## Searching among crystals of three elements for a crystal with a target formation energy

Out of 8 crystals of three elements we seek one whose formation energy is -0.125 eV/atom to within 0.010 eV/atom, computing the formation energy for one candidate at a time with PBE in VASP 6.6.1.

The mean atomic mass of each candidate is already known and is listed below.

\begin{tabular}{lrr}
\hline
candidate & structure & mean atomic mass (u) \\
\hline
BaReBi2 & I-4m2 & 185.4 \\
Ba3Fe4As4 & Pmmm & 85.0 \\
Fe6CoPt & P4/mmm & 73.6 \\
V3Mo2B & P4\_132 & 59.3 \\
SmGa2Ni9 & R-3m & 68.2 \\
Sr2Co5B4 & Fmmm & 46.6 \\
Nb2AlC & R-3m & 56.2 \\
GaIn2Sb3 & Imm2 & 110.8 \\
\hline
\end{tabular}

Earlier results for crystals of three elements show that those with a higher mean atomic mass mostly have a higher formation energy. This guides the choice of the next candidate.

Starting with Sr2Co5B4, the calculated formation energy is -0.224 eV/atom. The value is too low. We move to a higher mean atomic mass and take SmGa2Ni9 (68.2 u), which gives -0.213 eV/atom. Because the last result falls short of the target, Ba3Fe4As4 is taken next for its higher mean atomic mass of 85.0 u. Its result is -0.307 eV/atom. With Ba3Fe4As4 the value moved away from the target, contrary to the rule of thumb. The mean atomic mass evidently does not decide everything, and the search goes on. Since the value is too low, the next crystal should have a higher mean atomic mass. The choice is GaIn2Sb3, at 110.8 u, and it yields -0.128 eV/atom. The result matches the target of -0.125 eV/atom within the tolerance, and this crystal is the one sought. The search ends after four runs.